## Finding the right shear modulus among crystals that contain selenium

Among 13 crystals that contain selenium, one was sought with a shear modulus of 18.3 GPa, within 1.0 GPa. The GFN1-xTB calculations, run in tblite, took one candidate at a time. Below are the candidates together with their volume per atom, as found in earlier calculations.

<table>
<tr><th>candidate</th><th>structure</th><th>volume per atom (Å³)</th></tr>
<tr><td>Nb4Se3</td><td>R-3m</td><td>18.651</td></tr>
<tr><td>W2Mo2SeS7</td><td>P3m1</td><td>17.495</td></tr>
<tr><td>BeSe</td><td>NiAs type</td><td>15.138</td></tr>
<tr><td>WMoSeS3</td><td>P3m1</td><td>17.730</td></tr>
<tr><td>W2Se3S</td><td>P-3m1</td><td>18.333</td></tr>
<tr><td>ZnPb3Se4</td><td>R-3m</td><td>24.914</td></tr>
<tr><td>WMoSe4</td><td>P-6m2</td><td>19.350</td></tr>
<tr><td>WMoSe2S2</td><td>P3m1</td><td>18.265</td></tr>
<tr><td>ZrW3Se5S3</td><td>P3m1</td><td>19.246</td></tr>
<tr><td>MoSe3</td><td>Cmcm</td><td>23.366</td></tr>
<tr><td>Ti3SeS2</td><td>P-6m2</td><td>16.472</td></tr>
<tr><td>WMoSe3S</td><td>P3m1</td><td>18.726</td></tr>
<tr><td>Nb2Mo2SeS5</td><td>Pm</td><td>17.417</td></tr>
</table>

Among crystals that contain selenium, a larger volume per atom had mostly gone together with a lower shear modulus in earlier results. The search made use of this.

The calculation for ZrW3Se5S3, the first candidate, gave 29.0 GPa. The value was too high, pointing to a larger volume per atom. The next candidate, ZnPb3Se4 with 24.914 Å³, gave 18.1 GPa. That was close enough to 18.3 GPa, so this crystal was the one the search had been looking for. It took two runs.